The question here is which of 14 crystals of three elements has a formation energy of −1.842 eV/atom, to within 0.100 eV/atom. I calculated the formation energy of the candidates one after another with SevenNet-l3i5, using SevenNet. Table 1 lists the mean nearest-neighbour distance of each candidate, taken from earlier calculations.

```
candidate                  mean nearest-neighbour distance (Å)
SrRuO3 (cubic perovskite)                               2.1575
Al3CoCu2 (Fmm2)                                         2.4300
MgHF (P4/nmm)                                           2.1022
AlCo4Ge (P-6m2)                                         2.3684
Ga2InAs3 (Cmc2_1)                                       2.5216
NbO2F (P4/mmm)                                          1.9865
FeNiPt2 (P2/m)                                          2.6564
LiMg2Au (P-3m1)                                         2.7808
MgGe2O5 (Cmcm)                                          1.8849
HfCrN2 (P-3m1)                                          2.1703
Fe2CoCu (Pmmm)                                          2.4985
Ce3ZrO8 (P4/mmm)                                        2.3194
Ag2SiO3 (Cmcm)                                          1.8251
HfTiBr6 (Fm-3m)                                         2.6226
```

The choice of candidates was guided by earlier results for crystals of three elements, in which a larger mean nearest-neighbour distance was mostly accompanied by a higher formation energy.

I started the search with Al3CoCu2, whose formation energy came out as −0.180 eV/atom.

The result lies above the target, which calls for a smaller mean nearest-neighbour distance. I took MgGe2O5, at 1.8849 Å, and its calculation gave −1.873 eV/atom.

This crystal is therefore the one I was looking for.